Calculations with PET-MAD-S 1.6+D3(BJ) in UPET seek the biaxial strain in the (0001) plane at which the maximum zone-centre phonon frequency without LO shift of Ga4TeSeS2 (P3m1) equals 348.93 cm⁻¹, within 1.00 cm⁻¹. The possible settings are -3, -2, -1 and 0 %. Values between them were not calculated.

The first run, at 0 %, gives 335.26 cm⁻¹.

A result that is too low at an extreme setting leaves settings on one side only. The search therefore continued with -2 %. This run gave 348.98 cm⁻¹.

The value is within the tolerance of the target, so the search stopped.